The pressure at which V2RuMo (Heusler) attains a prescribed minimum optical phonon frequency

The target is a minimum optical phonon frequency of 206.2 cm⁻¹ for V2RuMo (Heusler), with a tolerance of 0.6 cm⁻¹. The pressure is varied between runs, each calculated with r2SCAN in VASP. At settings other than 0, 1.5, 3, 4.5 and 6 GPa, no runs could be done.

Starting at 0 GPa, one obtains 200.1 cm⁻¹. At the outermost setting the first result falls short of the target. The remaining candidates all lie on one side of it, so 3 GPa follows, with the result 206.4 cm⁻¹. With this value the tolerance is met, and the search is complete.